At which share of Hf replaced by Zr would the maximum zone-centre vibration frequency of Hf6CN5 (C2/m) come to 596.81 cm⁻¹, within 1.00 cm⁻¹? We answered this with PET-MAD-S 1.6 runs in UPET. The available runs covered 16.7, 66.7, 83.3 and 100 % and no other settings.

At 66.7 %, the first result was 592.62 cm⁻¹. Too low, with no direction known from one run: the next run was at 83.3 % and gave 583.90 cm⁻¹. Reversing direction, we ran at 16.7 %, with a result of 596.48 cm⁻¹. It was within the tolerance, so the search stopped there.

All runs are collected in the following table in the order they were carried out.

| share replaced (%) | max. vibration at Γ (cm⁻¹) |
|---|---|
| 66.7 | 592.62 |
| 83.3 | 583.90 |
| 16.7 | 596.48 |